### Finding the strain along [010] under uniaxial stress that gives Pt4Si3Ge (Pmc2_1) a chosen density

Calculations with PET-OMAD-S in UPET 0.3.1 are used to find out at which strain along [010] under uniaxial stress the density of Pt4Si3Ge (Pmc2_1) equals 12.884 g/cm³, within 0.008 g/cm³. Only the following settings are available for runs: -2, -1, 0, +1 and +2 %.

We begin at +1 % and obtain 12.771 g/cm³. At this stage the value is too low. Physics helps with the next step: stretching a crystal usually lowers its density. We therefore choose 0 %, which gives 12.807 g/cm³. A straight line through the last two runs reaches the target at about -2.1 %. The nearest available setting is -2 %, which gives 12.884 g/cm³. This result is close enough to the target of 12.884 g/cm³, and we stop here after three runs.